Ionisation energy across films with (010) faces that contain fluorine and choice of a crystal with the wanted value

Which of 11 films with (010) faces that contain fluorine has an ionisation energy of 5.0 eV, within 0.1 eV? To answer this, the ionisation energy was calculated for one candidate at a time with PBE in Quantum ESPRESSO 7.5.

Listed below is the band gap for each candidate, as known from earlier calculations.

```
candidate	crystal structure	film	band gap (eV)
CaF2(010)	Pnma	5.5 Å	6.75
YF3(010)	Pnma	3.5 Å	6.81
LiCoF4(010)	P2_1/c	4.8 Å	0.29
Ca2ClF3(010)	–	8 Å, Cl at the surface	3.45
SrMgF4(010)	Cmc2_1	7.4 Å	6.33
Ca2BrF3(010)	–	8 Å, Br at the surface	2.41
BaCa2F6(010)	Immm	5.8 Å	5.07
PbF2(010)	Pnma	7.8 Å	4.40
Cs4RbF5(010)	C2/m	6.4 Å	3.88
Na3Ag2F5(010)	Immm	7.3 Å	1.53
Ca2HF3(010)	–	8 Å, H at the surface	3.23
```

Since, for films with (010) faces that contain fluorine, a larger band gap has mostly been found together with a higher ionisation energy, this trend served as a guide for the choice.

1. The first candidate is CaF2(010), with a calculated ionisation energy of 8.5 eV.
2. The value lies above the target. The search therefore moves to Na3Ag2F5(010), whose band gap of 1.53 eV is smaller, and obtains 5.1 eV.

Because this result lies within the tolerance, this crystal is the one sought, identified after two runs.